Using VASP with r2SCAN, the band gap is calculated for one of 11 crystals of space group Cm after another, until one comes within 0.1 eV of 0.6 eV. The structures used here come from an earlier relaxation with PBE.

The table below gives the known mean atomic mass for each candidate.

| candidate | mean atomic mass (u) |
|---|---|
| SnPb4Te2Se3 | 144.0 |
| Ge2Bi2Te4S | 122.9 |
| W5Mo3N8 | 82.4 |
| LuAlGaInO6 | 48.2 |
| NaLi2C3N3O3 | 13.6 |
| Ge13Sn | 75.9 |
| B2PN | 16.7 |
| SrHfSb6 | 124.6 |
| AlIn3N4 | 53.4 |
| YAl2In2N5 | 44.3 |
| IrRuW2O10 | 58.6 |

As a guide, earlier results show that crystals of space group Cm with a higher mean atomic mass mostly have a smaller band gap. First up is LuAlGaInO6, with a result of 2.8 eV. To bring the value down, a crystal with a higher mean atomic mass is needed. Ge2Bi2Te4S, with a mean atomic mass of 122.9 u, gives 0.3 eV. Since the result is below the target, a crystal with a lower mean atomic mass comes next. W5Mo3N8, at 82.4 u, gives 0.0 eV. The result for W5Mo3N8 moved away from the target, against the rule of thumb, so the mean atomic mass is not all that counts. The search goes on. Since the result is below the target, a crystal with a lower mean atomic mass comes next. IrRuW2O10, at 58.6 u, gives 0.0 eV. Too low. Moving to a lower mean atomic mass, the next choice is AlIn3N4 (53.4 u), which yields 0.7 eV. This crystal is within the tolerance, and the search is complete.